The ionisation energy of films with (100) faces: looking for a match

Which of 8 films with (100) faces has an ionisation energy of 4.562 eV, within 0.040 eV? We calculate the ionisation energy with PBE+D4 in VASP 6.6.1, one candidate at a time. The crystal structures had been relaxed beforehand with PBEsol.

Earlier calculations provide the band gap of every candidate, as listed here.

```
candidate           crystal structure                     film  band gap (eV)
Ga2PN(100)                     Pmn2_1                    7.0 Å            1.9
Al2O3(100)                       C2/m                   11.5 Å            4.4
MgZn2Te3(100)                       –  11 Å, Te at the surface            2.0
BaAl2Te4(100)                    I422                   12.7 Å            1.8
BaHCl(100)                     P4/nmm                   10.9 Å            3.4
CsLaCdN2(100)                  Cmc2_1                    7.4 Å            0.3
Ga3Sb2As(100)                   I-4m2                    8.4 Å            0.4
Mg5Zn10Te9Se6(100)                  –  11 Å, Se at the surface            1.6
```

When choosing among films with (100) faces, it helps that a larger band gap has mostly gone with a higher ionisation energy in earlier results for such crystals. We let this guide the search.

Our first calculation is for CsLaCdN2(100), with a result of 2.481 eV. The result is below the target. We therefore move to a larger band gap and try MgZn2Te3(100) (2.0 eV), which gives 5.334 eV. A linear estimate from the last two results suggests a band gap of roughly 1.5 eV. Mg5Zn10Te9Se6(100), with 1.6 eV, is the nearest candidate left, and its result is 5.419 eV. Mg5Zn10Te9Se6(100) did not behave as the rule of thumb suggested: its result moved away from the target. So the band gap is not the whole story, and we keep searching. We are too high, which points to a crystal with a smaller band gap. With 0.4 eV, Ga3Sb2As(100) fits, and it gives 4.522 eV. This crystal matches the target of 4.562 eV, so the search ends after four runs.